For SiGe3O8 (Immm), the volume per atom depends on strain along [100] under uniaxial stress. The aim is a value of 9.11 Å³, within 0.01 Å³. The calculations are done with rigid-ion Morse in LAMMPS 22 Jul 2025. The settings at which a calculation may be performed are restricted to -3.6, -2.4, -1.2 and 0 %.

Start at 0 %. The result is 9.15 Å³. So far the result was too high. It is known that stretching a crystal usually gives it more volume. That pointed to −2.4 % as the next setting. The run gave 9.07 Å³. A linear estimate puts the target near −1.2 %. The nearest setting available is −1.2 %. There the result is 9.11 Å³. The value is close enough to the target. No further runs are needed.